## Finding a target longitudinal speed of sound among crystals of three elements

Target: a longitudinal speed of sound of 7.38 km/s ± 0.10 km/s, among 11 crystals of three elements. Each longitudinal speed of sound is calculated individually with PET-OMat-S in UPET 0.3.1.

For each candidate, the volume per atom is already known from previous calculations:

| candidate | structure | volume per atom (Å³) |
|---|---|---|
| Zr3Sn3N8 | R-3m | 13.798 |
| Al4AsP3 | Pm-3m | 16.956 |
| CoNi2Pt2 | Imm2 | 12.958 |
| InNi3Bi | P-6m2 | 16.698 |
| TaW2Ge6 | C222 | 15.784 |
| TiFe6Si6 | P6/mmm | 12.045 |
| HfNb3O8 | C2/m | 12.458 |
| AlInAs2 | Pmn2_1 | 26.334 |
| W3Mo5N8 | P3m1 | 10.173 |
| Ga2HgTe4 | I-4 | 33.846 |
| NbWC2 | P4/mmm | 10.932 |

The choice of candidate follows a trend seen in earlier results for crystals of three elements: a larger volume per atom mostly comes with a lower longitudinal speed of sound. For HfNb3O8, the first candidate, the calculated longitudinal speed of sound is 7.02 km/s. Below the target, so the search turns to a smaller volume per atom. W3Mo5N8, at 10.173 Å³, yields 7.39 km/s. It is the crystal that was looked for, found after two runs.